## Which biaxial strain in the (0001) plane brings CrAl5 (P6_322) to the wanted in-plane stress?

Our target is an in-plane stress of 1.2 GPa for CrAl5 (P6_322), within 0.3 GPa. We vary the biaxial strain in the (0001) plane and calculate each setting with MACE-MPA-0 in MACE 0.3.16. We restrict the search to -1.5, -0.75, +0.75 and +1.5 %, since the setup allows runs at these settings only.

We begin with a run at +1.5 %, which gives 2.5 GPa.
The result so far is too high. Since more stretching needs more tensile stress, the search moves to −0.75 %, which gives −1.5 GPa.
A straight line through the last two runs reaches the target at about +0.77 %. The nearest available setting is +0.75 %, and it gives 1.3 GPa.
This is within the tolerance, so the search ends.

We list the runs from this report in the table below, keeping the order in which they were made.

| strain (%) | in-plane stress (GPa) |
|---|---|
| 1.5 | 2.5 |
| −0.75 | −1.5 |
| 0.75 | 1.3 |